Which of the 12 crystals of space group P-4m2 has a transverse speed of sound of 5.8 km/s? A result within 0.1 km/s is accepted, and the transverse speed of sound is obtained for each candidate separately from PET-OMat-S calculations in UPET 0.3.1. Earlier calculations provide the mean nearest-neighbour distance for every candidate, as given in the following table.

| candidate | mean nearest-neighbour distance (Å) |
|---|---|
| FeCoNi3Pt3 | 2.5975 |
| MgMnSe2 | 2.5634 |
| Fe2Co3Cu3 | 2.5070 |
| Co2Ni3Cu3 | 2.4932 |
| Al2CO | 1.9416 |
| FeNi3CuPt3 | 2.5860 |
| Al2SbP | 2.4935 |
| TiTaAl3Co3 | 2.6258 |
| NbPt2Mo5 | 2.5860 |
| PtSnS4 | 2.4638 |
| Ga2SbP | 2.4976 |
| B2SbP | 2.0817 |

Earlier results for crystals of space group P-4m2 show a tendency for a larger mean nearest-neighbour distance to go with a lower transverse speed of sound, and this tendency guides the search.

1. The search is begun with TiTaAl3Co3, for which 2.8 km/s is obtained.
2. A value below the target calls for a crystal with a smaller mean nearest-neighbour distance. The choice falls on B2SbP (2.0817 Å), which yields 4.5 km/s.
3. The value lies below the target. A candidate with a smaller mean nearest-neighbour distance is therefore needed, and Al2CO, with 1.9416 Å, is calculated, giving 5.8 km/s.

Since the target of 5.8 km/s is met within the tolerance, this crystal is taken as the answer.